The question addressed is which biaxial strain in the (001) plane gives YZn (CsCl type) a mean nearest-neighbour distance of 3.0675 Å to within 0.0020 Å. The answer comes from a series of r2SCAN calculations in the unnamed code. Calculations are limited to a fixed set of settings, namely -2, -1, 0, +1 and +2 %.

A first calculation at +1 % yields 3.0998 Å. It is known that stretching a crystal usually moves its atoms apart. With the value so far too high, the workflow continues on the side this indicates and calculates -1 %, which yields 3.0779 Å. Drawing a straight line through the two most recent results puts the target near -1.9 %, so the next run uses the closest available setting, -2 %, and obtains 3.0682 Å. The result is within the tolerance, so the workflow accepts it and stops the search.